In this part we want to find the strain along [111] under uniaxial stress at which the phonon-limited hole mobility at 300 K across the stress of AlSb (zinc blende) reaches 1296.3 cm²/(V s), within 40.0 cm²/(V s). To answer this we ran calculations with PBEsol in Quantum ESPRESSO. Mobilities combine HSE06 bands (VASP) with GGA electron–phonon couplings (Quantum ESPRESSO). The calculations could be done at 0, +0.75, +1.5 and +2.25 % only.

The run at 0 % comes out at 464.6 cm²/(V s). The value from the first run, at the extreme setting, was too low. With only one direction left to go, we moved on to +1.5 %. This run gave 1095.9 cm²/(V s). Drawing a straight line through the last two results puts the target near +1.98 %, so we ran the closest available setting, +2.25 %, and got 1275.2 cm²/(V s). This is close enough to 1296.3 cm²/(V s), and we are done after three runs.